Among crystals that contain magnesium, one with the right minimum direct gap

To find which of 13 crystals that contain magnesium reaches a minimum direct gap of 0.93 eV, to within 0.20 eV, the candidates go through HSEsol calculations in VASP one at a time. The structures themselves come from an earlier relaxation with PBE.

The mean atomic masses of all candidates are known from the start:

| candidate | structure | mean atomic mass (u) |
|---|---|---|
| MgSiN2 | R3m | 20.1 |
| MgZnSeS | P3m1 | 50.2 |
| MgHgTe2 | P6_3mc | 120.0 |
| MgGeN2 | R3m | 31.2 |
| MgMn2Te3 | P-3m1 | 86.2 |
| MgTiO3 | R-3 | 24.0 |
| MgZnO2 | R3m | 30.4 |
| MgCdSe2 | P3m1 | 73.7 |
| MgZn3O4 | Pm | 35.6 |
| MgHgTeSe | Pmm2 | 107.9 |
| Na4MgTe2Cl2 | I4/mmm | 49.2 |
| Mg2SeS | P3m1 | 39.9 |
| MgHf2O5 | Cmcm | 57.7 |

The search is guided by earlier results for crystals that contain magnesium, in which a higher mean atomic mass usually came with a smaller minimum direct gap.

For MgSiN2, the first candidate, the result is 2.64 eV. The result lies above the target. We move to a crystal with a higher mean atomic mass, MgHf2O5 (57.7 u), and get 6.29 eV. Against the rule of thumb, MgHf2O5 takes us further from the target. The mean atomic mass is evidently not the only thing that counts, and the search continues. Since the result is too high, the search turns to MgHgTe2, whose mean atomic mass is higher at 120.0 u. Its result is 0.83 eV. That matches the target of 0.93 eV within the tolerance, so the search ends with this crystal.